The task is to find, among 9 crystals with the spinel structure, one with a lattice parameter a of 11.53 Å ± 0.08 Å. Candidates are calculated one by one with PET-OMat-S in UPET 0.3.1.

Known beforehand is the mean atomic mass of every candidate:

| candidate | mean atomic mass (u) |
|---|---|
| LiNb2O4 | 36.68 |
| Co2NiS4 | 43.54 |
| Fe2NiS4 | 42.66 |
| In2NiS4 | 59.51 |
| Ti2AlO4 | 26.67 |
| CaTi2S4 | 37.72 |
| HfFe2O4 | 50.60 |
| Ti2CuS4 | 41.07 |
| Mn2ZnTe4 | 97.95 |

Earlier results for crystals with the spinel structure show that a higher mean atomic mass mostly goes with a larger lattice parameter a. This guides the choice among the candidates. The first calculation, for HfFe2O4, gives 8.86 Å. That is too low. The next candidate has a higher mean atomic mass. It is Mn2ZnTe4, at 97.95 u, and it gives 11.51 Å. This crystal meets the target of 11.53 Å. The search stops here.